Problem: at which share of Cl replaced by Br does the Poisson's ratio of NaCl (rock salt) reach 0.2627, to within 0.0004? This is answered by calculations with PBEsol in Quantum ESPRESSO 7.5. Restrict the search to 0, 25, 50, 75 and 100 %, since these are the only settings at which runs can be carried out.

Run 1 at 25 %: 0.2561. Too low, but the direction cannot be judged from one point. A second run at 0 % gives 0.2538. A straight line through the last two runs reaches the target at about 97 %. The nearest available setting is 100 %, which gives 0.2625. That is close enough to the target, so we stop here.